This section determines which biaxial strain in the (111) plane brings the mean nearest-neighbour distance of CoSi2 (fluorite) to 2.287 Å within 0.002 Å, using PBEsol in VASP 6.6.1. Calculations are available only at -2.25, -1.5, -0.75 and 0 %.

The first run, at 0 %, gives 2.300 Å. It is known that stretching a crystal usually moves its atoms apart. Given a result that is too high, the search continued with -0.75 %, which gave 2.291 Å. Since the last step did not go far enough, the setting is advanced to -2.25 %, which yields 2.273 Å. The runs at -2.25 % and -0.75 % fall on either side of the target. A run at -1.5 %, between the two, gives 2.281 Å. No available setting meets the tolerance. The results for -1.5 % and -0.75 %, which are neighbours, bracket the target of 2.287 Å without reaching it. Of the two, -0.75 % comes closest at 2.291 Å. Linear interpolation places the target at about -1.05 %.